### How to find the biaxial strain in the (110) plane that gives RbBr (rock salt) a wanted volume per atom

We want to find the biaxial strain in the (110) plane at which RbBr (rock salt) has a volume per atom of 44.79 Å³, allowing 0.10 Å³ either way. Each run is a calculation with PBE in VASP. Runs are available at -1.5, 0, +1.5 and +3 % and at no other settings.

We start at 0 % and get 43.22 Å³. The result is too low, and stretching a crystal usually gives it more volume. Following that, we choose +1.5 % for the next run and obtain 44.01 Å³. Drawing a straight line through the last two results, we expect the target near +3.0 %. We run at +3 %, the closest setting we can use, and get 44.81 Å³. We are now close enough to the target of 44.79 Å³, and the search is complete after three runs.

It helps to collect all the runs in one place, so the table below gives them in the order they were made.

```
strain (%),volume per atom (Å³)
0,43.22
1.5,44.01
3,44.81
```